Determination of the pressure that sets the lattice parameter a of W2Si3Ge (Imma)

At which pressure does the lattice parameter a of W2Si3Ge (Imma) come to 4.55 Å, to within 0.01 Å? Calculations with PET-OMat-S in UPET are used to find out. Calculations are available only at the following settings: 0, 1.5, 3 and 6 GPa.

A first calculation at 0 GPa yields 4.60 Å.

So far the value is too high. It is known that pressure usually shortens the lattice parameters. The next setting is therefore 3 GPa, which gives 4.58 Å.

A straight line through the last two runs reaches the target at about 7.5 GPa. The nearest available setting is 6 GPa, which gives 4.56 Å.

This meets the target: at 6 GPa the value is 4.56 Å, after three runs in total.